Of 12 crystals that contain chlorine, which reaches a density of 4.4 g/cm³, within 0.1 g/cm³? Calculations with PBE in VASP 6.6.1 answer this, one candidate at a time. Known mean atomic mass of the candidates:

| candidate | structure | mean atomic mass (u) |
|---|---|---|
| NaCl | NiAs type | 29 |
| Si3Cl2 | P6mm | 31 |
| WCl3F2 | P4mm | 55 |
| Al2Cl | P4/nmm | 30 |
| Ti2Cl | P6/mmm | 44 |
| K2NaBCl6 | P4/mmm | 32 |
| Li2ICl | P4/mmm | 44 |
| NaCl | P1 | 29 |
| ZnCl | zinc blende | 50 |
| SnCl | wurtzite | 77 |
| Rb2N3Cl | P6/mmm | 41 |
| Y2SiClF | P3m1 | 52 |

Among crystals that contain chlorine, those with a higher mean atomic mass have mostly had a higher density in earlier results, and the search uses this. First candidate: NaCl (NiAs type). Its density comes out as 2.1 g/cm³. The value lies below the target, so WCl3F2 is chosen for its higher mean atomic mass, 55 u. It yields 4.8 g/cm³. The value lies above the target, so ZnCl is chosen for its lower mean atomic mass, 50 u. It yields 2.9 g/cm³. Following a linear estimate, the target should lie at a mean atomic mass of about 54 u. No remaining crystal is closer to this than Y2SiClF, at 52 u. Its result is 3.2 g/cm³. The search ended without a match. From the results and the search rule, the wanted crystal should have a mean atomic mass between 52 u and 55 u, but no untried candidate falls in that range. The closest result was that of WCl3F2, at 4.8 g/cm³.